The target is a maximum zone-centre phonon frequency without LO shift of 798 cm⁻¹ ± 30 cm⁻¹. Among 15 crystals that contain boron, candidates are calculated one by one using MACE-MPA-0 (MACE).

The mean nearest-neighbour distance of the candidates, known from previous calculations, is listed below.

| candidate | structure | mean nearest-neighbour distance (Å) |
|---|---|---|
| FeCoB2 | I-4m2 | 1.9534 |
| Sc2PbB2Se7 | R32 | 2.1764 |
| LiB | NiAs type | 1.9976 |
| MnFe2CoB2 | Fmm2 | 2.1242 |
| FeBC | P-6m2 | 1.8684 |
| Ga2BP3 | P3m1 | 2.1804 |
| B3SbAsP | P3m1 | 2.0567 |
| Fe3CoB2 | Fmm2 | 2.1375 |
| Fe2PtRhB4 | Pm | 2.0284 |
| LaB5P | P4mm | 1.8795 |
| Ga3B2SbAs3N3 | P31m | 1.9308 |
| Zr2BC | P4/mmm | 2.4046 |
| GePbB2O6 | R-3 | 1.5590 |
| WMoB2 | I-4m2 | 2.1049 |
| MnMoB2 | I4_1md | 2.0296 |

Earlier results for crystals that contain boron show that a larger mean nearest-neighbour distance mostly accompanies a lower maximum zone-centre phonon frequency without LO shift. This trend guides the choice of candidates. The search starts with Zr2BC: 477 cm⁻¹. The last value lies below the target. Moving to a smaller mean nearest-neighbour distance, Fe3CoB2 (2.1375 Å) is calculated, and 527 cm⁻¹ is obtained. The result is too low. Next is a crystal with a smaller mean nearest-neighbour distance: Ga3B2SbAs3N3, with 1.9308 Å. It gives 560 cm⁻¹. The value falls short of the target. FeBC, whose mean nearest-neighbour distance is smaller at 1.8684 Å, is calculated next. It gives 780 cm⁻¹. As this result lies within tolerance of the target value, this crystal is the one sought.